## Finding a crystal with a chosen minimum direct gap among crystals of space group R-3m that contain nitrogen

We want to find, among 9 crystals of space group R-3m that contain nitrogen, a crystal with a minimum direct gap of 2.2 eV, allowing 0.1 eV either way. The minimum direct gap is calculated one candidate after another with AM05 in SIESTA. We start from structures that had already been relaxed with PBEsol.

The table below gives the mean atomic mass of each candidate, which is known in advance.

<table>
<tr><th>candidate</th><th>mean atomic mass (u)</th></tr>
<tr><td>Al3In2N5</td><td>38.1</td></tr>
<tr><td>ScAl2GaN4</td><td>28.1</td></tr>
<tr><td>Ba10Br4N5Cl</td><td>89.9</td></tr>
<tr><td>Hf5SiN8</td><td>73.8</td></tr>
<tr><td>ScGaIn2N4</td><td>50.0</td></tr>
<tr><td>Y2ScGaN4</td><td>43.6</td></tr>
<tr><td>Sc3In2N5</td><td>43.5</td></tr>
<tr><td>Ga3In2N5</td><td>50.9</td></tr>
<tr><td>SiGe5N8</td><td>35.9</td></tr>
</table>

For crystals of space group R-3m that contain nitrogen, earlier results indicate that mean atomic mass and minimum direct gap mostly run against each other. A higher mean atomic mass tends to mean a smaller value of minimum direct gap, and we let this steer the search.

1. First we calculate ScGaIn2N4 and obtain a minimum direct gap of 1.3 eV.
2. Since the result is too low, we choose ScAl2GaN4, whose mean atomic mass of 28.1 u is lower. The calculation gives 2.2 eV.

This is the crystal we were looking for, and it took two runs to find it.